We look for a crystal among 17 crystals that contain scandium whose elastic constant C11 is 197.5 GPa, to within 10.0 GPa. Each candidate is calculated in turn with PBE, using CP2K. Earlier calculations provide the mean nearest-neighbour distance for every candidate, as summarised below.

```
candidate  structure  mean nearest-neighbour distance (Å)
Sc3PbC         Pm-3m                               2.4731
NaScF4          R-3m                               2.1491
ScP        rock salt                               2.6580
Sc3AlGe        Pm-3m                               2.7183
ScCd       CsCl type                               3.0703
RbScCdN2       P-4m2                               2.4187
ScInN2        P4/mmm                               2.3059
LaScIn2O6      P-6m2                               2.1982
Sc2InBiN4     P4/mmm                               2.3748
ScPb2SbO6      Fm-3m                               2.2115
ScGa       CsCl type                               2.9107
Sc3SnB         Pm-3m                               2.5215
ScSb       rock salt                               2.9473
ScAgS2           R3m                               2.5240
Sc2AlN3        P-3m1                               2.1723
ScBN2         P4/mmm                               2.1078
Ba3Sc2S6      I4/mmm                               2.6672
```

For crystals that contain scandium, previous results indicate that the elastic constant C11 is mostly lower where the mean nearest-neighbour distance is larger. This trend is used to choose candidates. Starting with ScInN2, we obtain an elastic constant C11 of 354.1 GPa. The result lies above the target. We therefore move to a larger mean nearest-neighbour distance and calculate Ba3Sc2S6 (2.6672 Å), which yields 83.1 GPa. Following a straight line through the last two results, the target should lie near a mean nearest-neighbour distance of 2.5147 Å. The closest remaining candidate, Sc3SnB at 2.5215 Å, gives 191.2 GPa. This crystal is the one sought, and the search ends with three runs in total.